**SiC (R3m): determination of the biaxial strain in the (11-20) plane required for a specified band gap**

The aim is to establish, by LDA calculations in VASP 6.6.1, the biaxial strain in the (11-20) plane at which the band gap of SiC (R3m) equals 1.65 eV to within 0.01 eV. Calculations can only be run at the following settings: 0, +0.5, +1 and +1.5 %.

We began at 0 %, which gives 1.79 eV. Because the first setting was at the edge of the range and its value was too high, the remaining settings all lie in one direction. +1 % follows and returns 1.69 eV. Drawing a straight line through the two most recent results puts the target near +1.40 %. At +1.5 %, the closest available setting, the result is 1.63 eV. No available setting is acceptable. The results for +1 % and +1.5 %, adjacent in the range, lie either side of the target of 1.65 eV but both outside tolerance. +1.5 % gives the nearer value, 1.63 eV, and linear interpolation suggests about +1.33 %.

All calculations referred to above are set out below in the order performed.

| strain (%) | band gap (eV) |
|---|---|
| 0 | 1.79 |
| 1 | 1.69 |
| 1.5 | 1.63 |